## Screening of crystals that contain carbon for a given mean nearest-neighbour distance

We looked for a mean nearest-neighbour distance of 2.0899 Å, within 0.0200 Å, among 11 crystals that contain carbon. One candidate at a time was calculated with PBEsol in VASP 6.6.1. The table below gives the known mean atomic mass for each candidate.

```
candidate,structure,mean atomic mass (u)
TiNb3C4,Pm-3m,46.83
Ta2NbC3,P-6m2,81.81
Si4Ge3Sn2C,Cm,57.97
ZrHf3C2N2,I4/mmm,84.84
TiWC,I-4m2,81.24
Si5Sn2C,Cmm2,48.73
Mg2HgC3N6,C2/m,30.77
Fe3GeC2,P6_3/mmc,44.03
CaC2,C2/m,21.37
Ta2Ru2CN3,C2/m,77.26
NbTlC2,P6_3mc,80.33
```

The search is guided by a trend seen in earlier results for crystals that contain carbon. In these, a higher mean atomic mass is mostly accompanied by a larger mean nearest-neighbour distance.

For the first candidate, Mg2HgC3N6, the mean nearest-neighbour distance came out as 1.4913 Å. To raise the result, the next candidate needed a higher mean atomic mass. ZrHf3C2N2, with 84.84 u, gave 2.2736 Å. A straight line through the last two results puts the target at a mean atomic mass of about 72.14 u. Of the remaining candidates, Ta2Ru2CN3 comes nearest, at 77.26 u, and it gave 2.0599 Å. A linear estimate based on the last two results points to a mean atomic mass of about 78.32 u. The next candidate was therefore NbTlC2, at 80.33 u, which gave 2.0814 Å. It is therefore the crystal that was looked for. The search required four runs.